Calculations in VASP 6.6.1 with PBEsol are used here. They should find the pressure at which Co2SO (P-6m2) reaches a density of 6.96 g/cm³, within 0.01 g/cm³. Only a limited set of settings is available. It consists of 0, 2.5, 5 and 10 GPa.

We start at 0 GPa. The result is 6.88 g/cm³. Here the result is too low. It is known that pressure raises the density. Following this, we try 5 GPa. It yields 7.04 g/cm³. A straight line through the last two runs reaches the target near 2.5 GPa. The closest available setting is 2.5 GPa. It gives 6.96 g/cm³. That is close enough to 6.96 g/cm³. The search stops after three runs.

The table below lists every run described above, in the order in which it was made.

\begin{tabular}{lr}
\hline
pressure (GPa) & density (g/cm³) \\
\hline
0 & 6.88 \\
5 & 7.04 \\
2.5 & 6.96 \\
\hline
\end{tabular}